The question is simple: for which biaxial strain in the (001) plane does the mean nearest-neighbour distance of Y2Mg3As4 (P-43m) come to 2.7563 Å, within a margin of 0.0009 Å? Calculations with MACE-MPA-0 in MACE supply the answer. Any answer has to come from a short list, since runs are available at -0.75, 0, +0.75 and +1.5 % and nowhere in between.

The first run, at 0 %, gives 2.7506 Å. So far the value is too low. Since stretching a crystal usually moves its atoms apart, the next setting to try is +0.75 %, which gives 2.7566 Å. The result is within the tolerance, so the search finishes after two runs.